The task is to find the biaxial strain in the (001) plane at which the volume per atom of Zr3HfO8 (Amm2) reaches 10.745 Å³, within 0.050 Å³. This is determined by calculations with PBEsol in VASP. Only the settings -3, -1.5, 0, +1.5 and +3 % can be run.

At +3 %, the calculated value is 11.568 Å³. Given that the present value is too high and that stretching a crystal usually gives it more volume, the appropriate next setting is 0 %. It gives 11.020 Å³. The linear estimate is -1.5 %. The next run is therefore at -1.5 %, and it gives 10.767 Å³. This is within the tolerance, and the search ends.